The question addressed here is at which strain along [010] under uniaxial stress the density of CoB (Pnma) reaches 7.418 g/cm³, within 0.006 g/cm³. It is answered by PBE calculations in GPAW 26.7.0. The available runs are restricted to -2.4, -1.2, 0, +1.2 and +2.4 %, and no intermediate settings can be computed.

The search begins at −1.2 %, where the value is 7.474 g/cm³. The current value is too high. It is known that stretching a crystal usually lowers its density. The search therefore moves to 0 %, which yields 7.446 g/cm³. Linear estimation from the last two results places the target near +1.2 %. The closest setting available is +1.2 %, where the value is 7.416 g/cm³. With this result inside the tolerance, the search ends.